Among 13 crystals that contain arsenic, which one has a Debye temperature of 375.7 K, to within 10.0 K? Each candidate is calculated in turn with PBEsol, using VASP.

The table below lists the mean atomic mass of each candidate, which is already known.

```
candidate           mean atomic mass (u)
In5As4P (I-4m2)                    90.48
Na3AsS4 (P-42_1c)                  34.02
Y4AsPSe3 (P-6m2)                   77.60
Al2B2AsP3 (Amm2)                   30.43
Ga6As5N (P31m)                     67.25
Ga5As4P (Imm2)                     67.93
CsSnAs (P6_3mc)                   108.85
Al3GaSb2As2 (Amm2)                 68.00
Al3Ga3Sb5As (P3m1)                 81.15
Mg3AsP (Cmme)                      35.76
Al2AsP (P-4m2)                     39.96
AlGa2As2P (P3m1)                   57.87
Al2GaInSb2As2 (Pm)                 78.98
```

To guide the choice, we rely on earlier results for crystals that contain arsenic: where the mean atomic mass is higher, the Debye temperature is mostly lower.

For In5As4P, the first candidate, the calculated Debye temperature is 246.7 K. To bring the value up, we pick a crystal with a lower mean atomic mass: Ga5As4P, at 67.93 u. This gives 350.1 K. A straight line through the last two results puts the target at a mean atomic mass of about 62.35 u. Of the remaining candidates, AlGa2As2P comes nearest (57.87 u), and it gives 376.3 K. AlGa2As2P gives 376.3 K, which meets the target of 375.7 K. That completes the search after three runs.